Which of the phosphorus-doped crystals has the wanted substitution energy

Using PBEsol in VASP 6.6.1, we calculate the substitution energy of 10 phosphorus-doped crystals one at a time until one reaches 3.00 eV, within 0.20 eV.

Earlier calculations provide the change in volume per atom for each of the candidates, which we collect in the table below.

\begin{tabular}{lrrr}
\hline
candidate & crystal structure & defect & change in volume (\%) \\
\hline
CaFe2As2 & I4/mmm & P-doped, cell of 25 atoms & -1.169 \\
SiC & wurtzite & P-doped, cell of 48 atoms & 2.297 \\
ZrTi4N5 & I4/m & P-doped, cell of 30 atoms & 3.882 \\
Zn4Be2Se3S3 & Cm & P-doped, cell of 36 atoms & 0.130 \\
GaInAs2 & R3m & P-doped, cell of 28 atoms & -0.808 \\
TiSi4C5 & R3m & P-doped, cell of 40 atoms & -0.447 \\
Si2N2O & Cmc2\_1 & P-doped, cell of 30 atoms & 1.988 \\
WMoC & I-4m2 & P-doped, cell of 30 atoms & 2.752 \\
Cd3TeSeS & P3m1 & P-doped, cell of 24 atoms & -3.071 \\
Si3Sn & R3m & P-doped, +3\% biaxial strain in the (0001) plane, cell of 28 atoms & -0.691 \\
\hline
\end{tabular}

Earlier results for phosphorus-doped crystals show that those with a larger change in volume per atom mostly have a higher substitution energy, and we use this to guide the choice of the next candidate.

P-doped Cd3TeSeS is calculated first, and its substitution energy is 1.15 eV.

As this falls short, the next choice is P-doped GaInAs2, whose change in volume per atom of −0.808 % is larger, and its result is −0.12 eV.

The result for P-doped GaInAs2 does not follow the expected trend and lies further from the target. So the change in volume per atom is not all that counts, and the search goes on. Since the result is below the target, we turn to a crystal with a larger change in volume per atom, namely P-doped SiC (2.297 %). It gives 2.89 eV.

The search is thus finished after three runs, since this crystal is the one we set out to find.